The aim here is to find the pressure at which the c-axis lattice thermal conductivity at 300 K of B2SbAs (P-4m2) comes to 190.93 W/(m K), within 2.00 W/(m K). Each step is a PBEsol calculation run in VASP. Since calculations could be done at 0, 4, 8 and 12 GPa only, the question must be answered among these values.

The first run, at 8 GPa, gives 225.18 W/(m K).

The value is above the target. With only one point we cannot tell the direction, so we try 12 GPa as well, which gives 239.36 W/(m K).

A straight line through the last two runs reaches the target at about -1.7 GPa. The nearest available setting is 0 GPa, which gives 192.11 W/(m K).

That is close enough to 190.93 W/(m K), and the search stops after three runs.